Question: at which strain along [100] under uniaxial stress does the volume per atom of Fe7Pd (Cmmm) reach 12.30 Å³, within 0.01 Å³? Answered by calculations with PBE in GPAW 26.7.0. Settings that can be run are limited to -1, 0, +1 and +2 %.

Initial setting +2 %. Result: 12.33 Å³.

So far the value is too high. The next run uses 0 %, chosen because stretching a crystal usually gives it more volume. It gives 12.27 Å³.

A linear estimate gives about +1.0 %. Run at +1 %, nearest possible: 12.30 Å³.

That meets the target 12.30 Å³ within tolerance. Search stopped after three runs.

Each of the runs above appears in the following table, earliest first.

<table>
<tr><th>strain (%)</th><th>volume per atom (Å³)</th></tr>
<tr><td>2</td><td>12.33</td></tr>
<tr><td>0</td><td>12.27</td></tr>
<tr><td>1</td><td>12.30</td></tr>
</table>